## Finding the share of Cs replaced by Rb at which CsSnBr3 (cubic perovskite) has a desired lattice parameter c

This study addressed the share of Cs replaced by Rb required for a lattice parameter c of 10.154 Å in CsSnBr3 (cubic perovskite), within 0.003 Å. The lattice parameter c was calculated with SevenNet-0 using SevenNet. Only the settings 0, 33.3, 66.7 and 100 % were available for the calculations.

The starting point was 0 %, with a result of 10.210 Å. An extreme setting was used first, and its result was too high. This left settings on one side only. Of these, 33.3 % was calculated next, with a result of 10.181 Å. A straight line through the last two runs reached the target at about 64 %. The nearest available setting, 66.7 %, gave 10.156 Å. This value fell within the tolerance, so the search was concluded after three runs.